**Screening crystals of space group R-3 for a target band gap**

The question is which of 12 crystals of space group R-3 has a band gap of 3.697 eV, within 0.100 eV. I answer it by calculating the candidates one after another with PBEsol in GPAW 26.7.0. For each candidate, the mean nearest-neighbour distance from earlier calculations is listed below.

| candidate | mean nearest-neighbour distance (Å) |
|---|---|
| Cr2S3 | 2.3411 |
| MnSnO3 | 2.0611 |
| AlInTe3 | 2.7883 |
| CaSnO3 | 2.1031 |
| MnBO3 | 1.5073 |
| TlAgGe2O6 | 2.0193 |
| FeMo6Se8 | 2.4942 |
| Al6Ru | 2.6953 |
| Mo6SbTe8 | 2.7080 |
| MgCdC2O6 | 1.4714 |
| CsBiF6 | 2.1511 |
| AlAgGe2O6 | 1.9639 |

Among crystals of space group R-3, earlier results show that a larger mean nearest-neighbour distance mostly goes with a smaller band gap. I let this guide which candidate to try.

The first candidate is TlAgGe2O6, with a band gap of 0.437 eV.

Since the result is too low, I moved to MgCdC2O6, whose mean nearest-neighbour distance is smaller at 1.4714 Å. The result is 3.751 eV.

This crystal is the one that matches the target of 3.697 eV, so the search is complete.